## Tuning the band gap of SiO2 (rutile) by strain along [001] under uniaxial stress

To establish the strain along [001] under uniaxial stress at which the band gap of SiO2 (rutile) equaled 5.28 eV to within 0.01 eV, a series of PBE calculations was run in FLEUR MaX-R8.1. Prior to these calculations, the structures were relaxed with PBEsol. Only the settings 0, +0.75, +1.5 and +2.25 % were available for the calculations.

At 0 %, the initial run resulted in 5.38 eV.

With the first result too high at an end of the available range, all remaining candidates lay on a single side. +0.75 % was tried next and gave 5.28 eV.

This met the target of 5.28 eV within the tolerance, completing the search after two runs.